At which thickness of a film with (11-20) faces does the electron affinity of LiCuBrCl (P3m1) reach 2.82 eV, within 0.02 eV? I answer this with PBEsol calculations in GPAW. Runs were possible only at 3.9, 5.8, 7.8 and 9.7 Å, so the answer is limited to these settings.

My first run is at 9.7 Å and yields 3.08 eV. At the extreme setting used first, the computed value is too high. The remaining settings lie on a single side, and 5.8 Å is taken next. It gives 2.83 eV. It meets the target of 2.82 eV within the tolerance, so I made no further runs.